**How to pick, from crystals of space group Cm, a crystal with a given longitudinal speed of sound**

Our question is which of 10 crystals of space group Cm has a longitudinal speed of sound of 8.223 km/s, allowing a tolerance of 0.090 km/s. We calculate the longitudinal speed of sound with PBEsol in GPAW 26.7.0, one candidate after another.

Earlier calculations have already provided the mean nearest-neighbour distance for every candidate, as shown in the table below.

```
candidate    mean nearest-neighbour distance (Å)
Al6As5P                                     2.42
WMo2C3                                      2.18
Al2InSbP2                                   2.44
In4AsP3                                     2.55
Cu2HgSiTe3S                                 2.40
Al2InAsP2                                   2.41
Cu4SiGeTe6                                  2.53
Al2InBiP2                                   2.45
Al2GaInSb4                                  2.67
Rb2KNaS6                                    2.52
```

To choose among the candidates, we rely on earlier results for crystals of space group Cm. In those, a larger mean nearest-neighbour distance has mostly been accompanied by a lower longitudinal speed of sound. Our first choice is Cu4SiGeTe6. Its longitudinal speed of sound turns out to be 3.915 km/s. Since the result is too low, the next candidate should have a smaller mean nearest-neighbour distance. WMo2C3, at 2.18 Å, gives 8.161 km/s. That is close enough to 8.223 km/s, which makes this crystal the one we wanted. We needed two runs to find it.